Volume per atom as a selection criterion for crystals that contain tantalum

The task is to find, among 14 crystals that contain tantalum, one with a volume per atom of 13.35 Å³ ± 0.50 Å³. The candidates are calculated one after another with PBE in CP2K 2026.2.

The mean atomic mass of each candidate is already known and listed below.

| candidate | mean atomic mass (u) |
|---|---|
| Ta2VC3 (I4/mmm) | 75 |
| LaTa2AlSe8 (C2) | 97 |
| Ta3Se8 (R-3) | 107 |
| TaWSi3Ge (Amm2) | 87 |
| TaWMoP3 (P-6) | 92 |
| TiTaWMo (Cmm2) | 127 |
| TaNbV2Si4 (Pmmm) | 61 |
| TaInC2 (P6_3mc) | 80 |
| Ta2Nb3C2N3 (Amm2) | 71 |
| TaVO5 (Cm) | 45 |
| LaYTaNbO8 (C2) | 52 |
| TaVSi2 (Immm) | 72 |
| TaRu2 (cubic Laves) | 128 |
| TiTaW2 (P4mm) | 149 |

The choice is guided by a trend seen in earlier results for crystals that contain tantalum: where the mean atomic mass is higher, the volume per atom is mostly larger.

First, TiTaW2 is calculated, with a volume per atom of 16.64 Å³.

A candidate with a lower mean atomic mass should bring the value down. The next one is TiTaWMo, whose mean atomic mass is 127 u, and it gives 16.51 Å³.

The value is too high. Moving to a lower mean atomic mass, we calculate Ta3Se8, whose mean atomic mass is 107 u, and obtain 24.63 Å³.

The result for Ta3Se8 departs from the expected trend and takes the value away from the target, so the mean atomic mass cannot be all that matters. The search continues. Since the value exceeds the target, we turn to a crystal with a lower mean atomic mass, TaVO5 (45 u). Its result is 13.20 Å³.

Its result lies within the tolerance, so this is the crystal that was looked for.